It is to be determined at which biaxial strain in the (111) plane the volume per atom of OsSi (P2_13) reaches 13.521 Å³, within 0.040 Å³. This is answered by calculations with PBE in Quantum ESPRESSO 7.5. Runs are possible at the following settings only: -2, -1, 0, +1 and +2 %.

The initial setting is 0 %, for which the calculation gives 13.721 Å³. So far the result is too high. It is known that stretching a crystal usually gives it more volume. The search is therefore moved to -2 %, and 13.331 Å³ is obtained. A straight line through the last two runs reaches the target at about -1.0 %. The nearest available setting, -1 %, is used next and gives 13.522 Å³. This result is accepted as within the tolerance, and the search is concluded.